The aim is to identify, among 12 crystals of three elements, a crystal whose maximum zone-centre phonon frequency without LO shift is 178 cm⁻¹ within 20 cm⁻¹. Candidates are calculated sequentially with MACE-MPA-0, using MACE.

The table below gives the known mean atomic mass of every candidate.

| candidate | structure | mean atomic mass (u) |
|---|---|---|
| AlAuS2 | R-3m | 72.0 |
| ZnNi3C | Pm-3m | 50.7 |
| CoNiRu | P3m1 | 72.9 |
| ZnPd5Se | P4/mmm | 96.6 |
| Li7InO4 | C2/m | 18.9 |
| NbRu3O8 | R-3 | 43.7 |
| GaPd4Ge | P-6m2 | 94.7 |
| FeCoP | Amm2 | 48.6 |
| HfSiGe2 | P3m1 | 88.0 |
| Rb6PbO5 | I4mm | 66.7 |
| Li2PbO3 | Cmc2_1 | 44.8 |
| CdCN2 | R-3m | 38.1 |

Among crystals of three elements, a higher mean atomic mass has in earlier results mostly gone with a lower maximum zone-centre phonon frequency without LO shift, and the choice is made accordingly.

1. Starting with NbRu3O8, the calculated maximum zone-centre phonon frequency without LO shift is 598 cm⁻¹.
2. This is above the target, so a crystal with a higher mean atomic mass is taken next: Rb6PbO5, with a mean atomic mass of 66.7 u. It gives 494 cm⁻¹.
3. As the result lies above the target, CoNiRu is chosen next for its higher mean atomic mass of 72.9 u. It yields 240 cm⁻¹.
4. The result is too high. The next candidate therefore has a higher mean atomic mass: HfSiGe2, at 88.0 u, which gives 348 cm⁻¹.
5. The result for HfSiGe2 moved away from the target, contrary to the rule of thumb, so the mean atomic mass alone does not determine the outcome. The search continues. With the value too high, the next choice is ZnPd5Se, whose mean atomic mass of 96.6 u is higher. The calculation gives 182 cm⁻¹.

With this result the target of 178 cm⁻¹ is met within the tolerance, and the search among the crystals ends here.